This search looks for the pressure that brings the mean nearest-neighbour distance of ZrN (rock salt) to 2.262 Å, within 0.001 Å, using PBEsol in GPAW. Possible settings: 0, 2, 4, 6 and 8 GPa only.

Run one is at 8 GPa and gives 2.251 Å. Next run: 4 GPa, chosen because the value is too low and pressure usually brings the atoms closer together. It gives 2.261 Å. Close enough to 2.262 Å, and the search stops here.